Find one of 12 crystals that contain aluminium whose shear modulus is 73 GPa, within 2 GPa. You compute the candidates one after another using PET-OMat-S in UPET. Earlier calculations give the formation energy for every candidate. We collect these values in the following table.

| candidate | formation energy (eV/atom) |
|---|---|
| Al6NiRu (P-6m2) | -0.4320 |
| Al6AsP2N3 (P31m) | -0.6473 |
| ZnAl3Ni4 (P4/mmm) | -0.5565 |
| YAlInN3 (P3m1) | -0.7603 |
| TiNbAl2 (Pmmm) | -0.3720 |
| AlGa2InSb4 (P3m1) | -0.1165 |
| Al3In3SbAs2P3 (P31m) | -0.2762 |
| Al3PtRu2 (P4/mmm) | -0.8171 |
| AlGa4In3N8 (Pm) | -0.3762 |
| AlP (rock salt) | -0.3447 |
| AlIn4AuAs5P (Cm) | -0.1602 |
| Al2PN (R-3m) | -0.4838 |

Among crystals that contain aluminium, those with a higher formation energy mostly have a lower shear modulus in earlier results, and this guides our choice.

The search begins with Al3PtRu2. The calculation yields a shear modulus of 93 GPa.

To bring the value down, you take Al6AsP2N3, with a higher formation energy (-0.6473 eV/atom), and obtain 58 GPa.

A straight line through the two latest results reaches the target at a formation energy of about -0.7201 eV/atom. The best match left is YAlInN3 (-0.7603 eV/atom), and it yields 81 GPa.

The search ends here without a match. The results so far and the rule that guides the search place the formation energy of the wanted crystal between -0.7603 eV/atom and -0.6473 eV/atom, but none of the untried candidates lies in that range. The closest result is that of YAlInN3, at 81 GPa.